### Finding the biaxial strain in the (0001) plane at which InAgAsCl (P3m1) reaches a target mean nearest-neighbour distance

At which biaxial strain in the (0001) plane does the mean nearest-neighbour distance of InAgAsCl (P3m1) come to 2.546 Å, within 0.001 Å? This was determined from r2SCAN+rVV10 calculations in VASP 6.6.1. Within this study, runs can be made at -2, -1, 0, +1 and +2 % and at no other setting.

The first run, at -1 %, gives 2.540 Å.

At this stage the result was too low. It is known that stretching a crystal usually moves its atoms apart, so 0 % was chosen next, giving 2.546 Å.

This lies within the tolerance, and the search for 2.546 Å ended after two runs.